Using CP2K 2026.2 with PBE, the ionisation energy is calculated for one candidate at a time, to find which of 14 films that contain silicon has a value of 4.532 eV, within 0.100 eV. Before these calculations, the crystal structures were relaxed with r2SCAN, which is another method.

From previous calculations, the band gap is known for all of the candidates. These values are collected in the table.

```
candidate	crystal structure	film	band gap (eV)
MgSiN2(11-20)	R-3m	4.2 Å	0.438
SiGeO4(110)	I4_1md	8.6 Å	3.011
Li2SiO3(110)	Cmc2_1	4.6 Å	4.131
NbSi2BiO8(100)	I-4m2	3.4 Å	1.190
SiSn(10-10)	wurtzite	11.0 Å, H-capped	0.928
SiO2(110)	I-42d	8.8 Å	4.129
Si2Ge3Sn(100)	I-4m2	4.1 Å, H-capped	1.473
Si3Ge2Sn(11-20)	P3m1	4.0 Å, H-capped	2.064
HfSiO4(100)	P-42_1m	6.7 Å	3.615
Si3Ge(110)	Cmcm	6.3 Å, H-capped	1.520
SiGe(11-20)	P-6m2	11.7 Å, H-capped	1.105
Al2Si2O7(001)	C2/c	8.8 Å	4.681
Rb2SiF6(110)	Fm-3m	6.1 Å	6.569
TiSiO4(100)	C2/m	4.4 Å	1.601
```

Previous results for films that contain silicon indicate that the ionisation energy is mostly higher where the band gap is larger. This relation guided the search.

The search starts with TiSiO4(100), which gives 5.996 eV.

Since the result is above the target, a crystal with a smaller band gap is chosen next. This is SiSn(10-10), whose band gap is 0.928 eV, and it gives 4.530 eV.

This matches the target of 4.532 eV within the tolerance, so the search among the crystals ends here.